Among 10 crystals that contain copper, which one has a formation energy of −0.41 eV/atom, to within 0.05 eV/atom? Candidates are calculated one after the other with SevenNet-0 in SevenNet 0.13.0. The mean nearest-neighbour distance of each candidate is known from earlier calculations and is listed below.

```
candidate   structure  mean nearest-neighbour distance (Å)
CaCu2Sn2       I4/mmm                               2.7617
Cu2SnF6         P-31m                               2.0995
MnAl4Cu          I422                               2.5036
NiCuRh           P3m1                               2.5448
Cu2AgSn         F-43m                               2.7663
Al3NiCu          P3m1                               2.4425
In7Cu4Sb          R3m                               2.7691
Cu2HgSiTe4      I-42m                               2.6174
NiCuIr2         P-6m2                               2.5491
Li2Cu2TeO6       C2/m                               1.9873
```

Earlier results for crystals that contain copper show that those with a larger mean nearest-neighbour distance mostly have a higher formation energy. This relation is used to guide the choice of candidates.

Li2Cu2TeO6 is taken as the first candidate. The calculated formation energy is −1.19 eV/atom. Being below the target, this result points to a crystal with a larger mean nearest-neighbour distance. Al3NiCu, whose mean nearest-neighbour distance is 2.4425 Å, gives −0.43 eV/atom. This crystal meets the criterion, and no further candidates need to be examined.